We want to know at which biaxial strain in the (111) plane the minimum direct gap of SiSn (zinc blende) comes to 1.501 eV, allowing a deviation of 0.020 eV. Calculations with evGW0@r2SCAN in VASP give the answer. The structures used here come from an earlier relaxation with r2SCAN, not with the method of the present calculations. Calculations are available at -0.75, 0, +0.75 and +1.5 % and at no other settings.

The first run, at 0 %, gives 1.445 eV.

We are below the target, but one run cannot tell us the direction. A second run at +1.5 % gives 1.104 eV.

The last step went the wrong way. So the next run is on the other side, at -0.75 %, and gives 1.510 eV.

This meets the tolerance, and the search finishes.

For exactly 1.501 eV, interpolation between the runs gives a setting of about -0.646 %.